Our aim is a band gap of 1.042 eV for AlB3P4 (P-43m), within 0.005 eV. The setting to vary is the strain along [111] under uniaxial stress, and each run is an r2SCAN calculation in Quantum ESPRESSO. The crystal structures were relaxed beforehand with PBEsol. Runs can be done at 0, +0.5, +1 and +1.5 %, but not at any setting in between or beyond.

The first run, at 0 %, gives 1.100 eV. The value from the first run, taken at one end of the settings, is too high. Settings on one side are all that is left to try. Next comes +0.5 %, giving 1.076 eV. A linear estimate from the last two runs points to about +1.21 %. We use +1 %, the nearest setting we can run, and obtain 1.042 eV. This result is close enough, so no further runs are needed.